Finding a wanted density among crystals that contain selenium

The aim is to find, among 14 crystals that contain selenium, a crystal whose density is 7.755 g/cm³ within 0.200 g/cm³. We use PBE+D3 in CP2K and calculate one candidate at a time.

We already know the mean atomic mass of all candidates. It is listed here.

| candidate | structure | mean atomic mass (u) |
|---|---|---|
| Cd5PbSe6 | P-3m1 | 103.59 |
| Na3Li5Se4 | P-43m | 34.96 |
| Zn4In2CuAgSe8 | Amm2 | 80.90 |
| Bi4Sb4Te5SeS6 | Pm | 111.61 |
| Cd2HgTe2Se | I-4m2 | 126.60 |
| Bi2Sb2Se3S3 | Cm | 99.46 |
| ZnCd3SeS3 | Amm2 | 72.22 |
| KTlSeO | Pmm2 | 84.61 |
| CuSeCN | R3m | 42.13 |
| InAgSe2 | I-42d | 95.16 |
| Bi3SbTe3SeS2 | Cm | 127.46 |
| HgSe | wurtzite | 139.78 |
| Hg4Te2SeS | Pm | 146.07 |
| Bi2Se3 | R-3m | 130.97 |

Among crystals that contain selenium, a higher mean atomic mass has in earlier results mostly gone with a higher density, and we use this to pick the next candidate.

Our first choice is Zn4In2CuAgSe8, with a result of 5.479 g/cm³.

We need a higher value, so we choose Bi2Se3 with its higher mean atomic mass of 130.97 u. It gives 7.475 g/cm³.

A straight line through the last two results puts the target at a mean atomic mass of about 137.99 u. Of the crystals left, HgSe comes nearest, at 139.78 u, and gives 7.824 g/cm³.

This crystal is the one we were looking for.